Which of 14 crystals of space group Cmc2_1 has a band gap of 4.28 eV, within 0.20 eV? We calculate the band gap for one candidate at a time, with HSE06@PBE in GPAW. The atom positions and cell shapes come from an earlier relaxation with PBEsol.

The table below gives the mean atomic mass of each candidate, which is known in advance.

| candidate | mean atomic mass (u) |
|---|---|
| Rb2S3 | 53.42 |
| Li2AgI3 | 83.74 |
| Rb2Se3 | 81.57 |
| LaTaO4 | 63.98 |
| Zr3N2O3 | 43.71 |
| Al3P2N | 26.15 |
| RbKS3 | 44.15 |
| CsRbSe3 | 91.06 |
| Sr2YInSe5 | 85.98 |
| NaSi2N3 | 20.20 |
| K2S3 | 34.88 |
| Si2P2O | 26.82 |
| BaCa2Sb2 | 92.20 |
| Cs2S3 | 72.40 |

A rule of thumb guides the next pick. In earlier results for crystals of space group Cmc2_1, those with a higher mean atomic mass mostly have a smaller band gap.

First up is CsRbSe3, with a band gap of 1.32 eV. The result is below the target. We turn to a crystal with a lower mean atomic mass: Zr3N2O3, at 43.71 u. Its result is 4.27 eV. The result is within the tolerance of the target value. This crystal is the answer.